Using r2SCAN in VASP 6.6.1, we calculated the change in volume per atom for one candidate at a time in order to find which of 11 point defects in crystals that contain mercury reaches 0.908 % within 0.200 %. For reference, the previously calculated distance to the site's neighbours of each candidate is given in the table.

```
candidate,crystal structure,defect,mean distance to neighbours (Å)
Hg2SeS,P3m1,"I-doped, cell of 36 atoms",3.089
Cd3Hg2Te3Se2,R3m,"In-doped, cell of 30 atoms",2.816
Cd2HgSeS2,P3m1,"Bi-doped, cell of 24 atoms",2.756
Cr2HgS4,spinel,"Ga-doped, cell of 28 atoms",2.338
ZnCdHgS3,P3m1,16.7% Ag,2.501
TaHg3,Cu3Au type,4.17% Pb,3.083
Cd2HgS3,I-4m2,"Cl-doped, cell of 30 atoms",2.792
Cd2HgTe3,P3m1,"Se-doped, cell of 24 atoms",2.707
HgPt3,Cu3Au type,"Ga-doped, cell of 32 atoms",2.779
Zn3CdHg2S6,P3m1,"B-doped, cell of 36 atoms",2.007
LiHg,CsCl type,"Ag-doped, cell of 32 atoms",2.826
```

Among point defects in crystals that contain mercury, earlier results show that a larger distance to the site's neighbours generally goes with a larger change in volume per atom. This trend guided the choice of candidates.

The first candidate, Ag-doped LiHg, gave a change in volume per atom of -1.115 %.

The result lies below the target. The next candidate, I-doped Hg2SeS, has a larger distance to the site's neighbours (3.089 Å) and gave 2.287 %.

Linear estimation from the two most recent results points to a distance to the site's neighbours of about 2.982 Å. Among the remaining crystals, TaHg3 with 4.17% Pb, with 3.083 Å, is closest and gave 0.735 %.

TaHg3 with 4.17% Pb, at 0.735 %, fulfils the criterion, and the search concluded after three runs.